# Determination of the biaxial strain in the (0001) plane at which Ru (hcp) reaches a specified density

The aim is to determine the biaxial strain in the (0001) plane for which Ru (hcp) attains a density of 12.10 g/cm³, within a tolerance of 0.02 g/cm³. The calculations are carried out in UPET with PET-OMat-S. Calculations are available only at the following settings: -1, -0.5, 0, +0.5 and +1 %.

Starting at 0 %, the value obtained is 12.19 g/cm³. So far the result is too high. It is known that stretching a crystal usually lowers its density. The search therefore moves to +1 %, which yields 12.01 g/cm³. A linear estimate based on the last two results places the target near +0.50 %. The closest setting that can be used is +0.5 %, and it yields 12.10 g/cm³. This value meets the target of 12.10 g/cm³ within the tolerance, which concludes the search.

The following table records every run discussed here, in the sequence of execution.

| strain (%) | density (g/cm³) |
|---|---|
| 0 | 12.19 |
| 1 | 12.01 |
| 0.5 | 12.10 |